For TiSiO4 (P2), we searched for the strain along [010] under uniaxial stress at which the band gap equals 4.047 eV to within 0.006 eV, using r2SCAN as implemented in VASP 6.6.1. The setting can take only the values -3.6, -2.4, -1.2 and 0 %, and no other values were available for the calculations.

The search begins at −2.4 %, with a result of 4.086 eV.

This is too high, and a single run does not show in which direction to move, so a second run was made at 0 %. It gives 3.994 eV.

Fitting a straight line to the last two points gives an estimate of about −1.4 %. The next run is at the nearest available setting, −1.2 %, and gives 4.050 eV.

The result falls within the tolerance, which completes the search after three runs.

The following table gives the complete list of runs, kept in the order in which they were done.

| strain (%) | band gap (eV) |
|---|---|
| −2.4 | 4.086 |
| 0 | 3.994 |
| −1.2 | 4.050 |